## A search among crystals of two elements for a chosen minimum direct gap

I searched 11 crystals of two elements for a minimum direct gap of 0.6 eV, allowing 0.1 eV. The calculations were made with PBE in SIESTA, one candidate after another. The calculations used crystal structures that had previously been relaxed with PBEsol.

For all candidates the mean atomic mass was already available, as follows:

\begin{tabular}{lr}
\hline
candidate & mean atomic mass (u) \\
\hline
In2O3 (Pnma) & 55.5 \\
WO3 (P6/mmm) & 58.0 \\
NiF2 (rutile) & 32.2 \\
Al4O5 (Cmcm) & 20.9 \\
OsSe2 (Pnnm) & 116.1 \\
Si3N4 (I-43d) & 20.0 \\
CO2 (P6\_222) & 14.7 \\
In2S3 (R-3c) & 65.2 \\
In2Te3 (P6\_1) & 122.5 \\
Ga2O3 (R-3c) & 37.5 \\
Sc2O3 (R-3c) & 27.6 \\
\hline
\end{tabular}

For crystals of two elements, earlier results indicate that the minimum direct gap is mostly smaller where the mean atomic mass is higher. The choice of candidates followed this.

I began with Al4O5, whose minimum direct gap came out as 1.2 eV.

To bring the value down, the next crystal needed a higher mean atomic mass. I took NiF2, with 32.2 u, and the result was 1.3 eV.

The result for NiF2 moved away from the target, against the rule of thumb, so the mean atomic mass is evidently not all that counts. I continued the search nonetheless. As the value was too high, I moved to Ga2O3, whose mean atomic mass of 37.5 u is higher. It gave 2.9 eV.

Contrary to the rule of thumb, Ga2O3 moved the result away from the target. The mean atomic mass clearly does not decide the matter alone, and the search went on. To bring the value down, the next crystal needed a higher mean atomic mass. I took In2S3, with 65.2 u, and the result was 0.8 eV.

As the value was too high, I moved to OsSe2, whose mean atomic mass of 116.1 u is higher. It gave 0.6 eV.

This is the crystal sought. The search took five runs in total.